The aim is to identify, among 13 crystals of space group R-3m, one whose shear modulus equals 52.32 GPa within 6.00 GPa. Each candidate is calculated separately in SIESTA 5.4.2 using PBEsol. The following table lists the mean nearest-neighbour distance of the candidates, taken from previous calculations.

| candidate | mean nearest-neighbour distance (Å) |
|---|---|
| TlPb | 3.47 |
| AuPt | 2.82 |
| Li2Zn4PdPt | 2.57 |
| ScAlN2 | 2.12 |
| ZnPbS2 | 2.66 |
| AlP | 2.31 |
| AgInTe2 | 2.95 |
| BP | 1.88 |
| Sc2In3N5 | 2.28 |
| MgGeN2 | 2.10 |
| InP | 2.40 |
| SrCa | 3.95 |
| GaP | 2.30 |

In earlier results for crystals of space group R-3m, those with a larger mean nearest-neighbour distance have, for the most part, a lower shear modulus. The selection of candidates takes this into account. Calculated first, AgInTe2 gives a shear modulus of 24.94 GPa. With the value too low, ZnPbS2 is chosen next for its smaller mean nearest-neighbour distance of 2.66 Å. The calculation returns 32.12 GPa. This lies below the target. With its smaller mean nearest-neighbour distance of 2.40 Å, InP is calculated next and gives 30.96 GPa. The result for InP runs against the expected trend, moving away from the target. The mean nearest-neighbour distance therefore offers only partial guidance, and the search continues. With the value too low, MgGeN2 is chosen next for its smaller mean nearest-neighbour distance of 2.10 Å. The calculation returns 152.32 GPa. A straight line through the last two results puts the target at a mean nearest-neighbour distance of about 2.35 Å. Among the remaining candidates, AlP comes nearest, with 2.31 Å, and it gives 41.25 GPa. The straight line defined by the last two results meets the target at a mean nearest-neighbour distance of approximately 2.29 Å. The next calculation is therefore for GaP, whose mean nearest-neighbour distance of 2.30 Å is the closest available, and it gives 50.09 GPa. This crystal therefore meets the target of 52.32 GPa within the tolerance and is the one sought.